**Finding a suitable bulk modulus among crystals of space group P4/mmm**

I wanted to find out which of 16 crystals of space group P4/mmm had a bulk modulus of 41.75 GPa, within 10.00 GPa. The candidates were calculated one at a time with PET-OMAD-S in UPET.

From earlier calculations, the mean nearest-neighbour distance of every candidate was already known. These values are listed below.

\begin{tabular}{lr}
\hline
candidate & mean nearest-neighbour distance (Å) \\
\hline
SrPbF4 & 2.5107 \\
BaSrF4 & 2.5478 \\
Ti2BeRu & 2.5986 \\
Li2Mg3As2S & 2.6012 \\
Cs2AgBiI6 & 3.1799 \\
Mg4GeSn & 2.8110 \\
Zr4AgAu & 2.9665 \\
CaMg2AsN & 2.3396 \\
Ba2TaInO6 & 2.1762 \\
NaLiAl2Se4 & 2.6051 \\
Rb2AgBiBr6 & 2.9435 \\
Ba3GeSe4 & 3.0387 \\
WMoO6 & 1.8979 \\
Na2BrCl & 2.8905 \\
MnFe & 2.4215 \\
NbRhIr2 & 2.7372 \\
\hline
\end{tabular}

Since earlier results for crystals of space group P4/mmm mostly paired a larger mean nearest-neighbour distance with a lower bulk modulus, this was used to decide which candidate to try.

For the first candidate, NaLiAl2Se4, the bulk modulus was 61.08 GPa.

To bring the value down, a candidate with a larger mean nearest-neighbour distance was needed. The choice was NbRhIr2, at 2.7372 Å, and its result was 276.34 GPa.

For NbRhIr2, the result went the wrong way, against the rule of thumb. The mean nearest-neighbour distance was therefore not the whole story, and the search continued. Because the result was too high, the search turned to a larger mean nearest-neighbour distance. Cs2AgBiI6, with a mean nearest-neighbour distance of 3.1799 Å, gave 18.54 GPa.

A linear estimate from the last two results placed the target at a mean nearest-neighbour distance of about 3.1400 Å. The nearest candidate left was Ba3GeSe4 (3.0387 Å), which gave 41.57 GPa.

This identified the crystal that had been sought, so no more candidates were checked.